# Tuning the c-axis lattice thermal conductivity at 300 K of Be2C (antifluorite) by biaxial strain in the (001) plane

We looked for the biaxial strain in the (001) plane at which Be2C (antifluorite) has a c-axis lattice thermal conductivity at 300 K of 93.41 W/(m K), to within 4.00 W/(m K), using PBEsol in VASP. The possible settings were -3, -1.5, +1.5 and +3 %, and runs were restricted to these.

At -1.5 %, the first calculation gave 129.98 W/(m K). The value was above the target. Since the direction was not yet known, we tried +1.5 % next and got 90.95 W/(m K). That result met the target of 93.41 W/(m K), and no further runs were made.